## The basal-plane lattice thermal conductivity at 300 K of crystals that contain sodium: selecting a candidate with a desired value

Which of 13 crystals that contain sodium has a basal-plane lattice thermal conductivity at 300 K of 18 W/(m K), to within 2 W/(m K)? To answer this, the basal-plane lattice thermal conductivity at 300 K is calculated with PBEsol in Quantum ESPRESSO for one candidate at a time.

The candidates, together with their transverse speeds of sound from earlier calculations, are listed below.

| candidate | structure | transverse speed of sound (km/s) |
|---|---|---|
| NaTlO2 | R-3m | 2.3 |
| NaNbSe2 | P6_3/mmc | 2.7 |
| NaZnAs | P4/nmm | 2.3 |
| NaBO2 | I-42d | 5.4 |
| NaInO2 | R-3m | 3.2 |
| NaScO2 | R-3m | 4.6 |
| NaRhO2 | R-3m | 3.4 |
| NaZnP | P4/nmm | 2.8 |
| NaCoO2 | R-3m | 4.3 |
| Na2HgO2 | I4/mmm | 2.0 |
| NaNbO2 | P6_3/mmc | 4.1 |
| NaPN2 | I-42d | 5.2 |
| NaMgAs | P4/nmm | 2.7 |

In earlier results for crystals that contain sodium, the transverse speed of sound and the basal-plane lattice thermal conductivity at 300 K mostly rise together, those with a higher transverse speed of sound having a higher basal-plane lattice thermal conductivity at 300 K. This serves as a guide to the choice. The first candidate is NaScO2, for which the basal-plane lattice thermal conductivity at 300 K comes out as 15 W/(m K). The result lies below the target. A candidate with a higher transverse speed of sound is therefore selected, namely NaPN2, at 5.2 km/s, and its calculation yields 17 W/(m K). Accordingly, this is the crystal that was looked for, and no further candidates need be examined.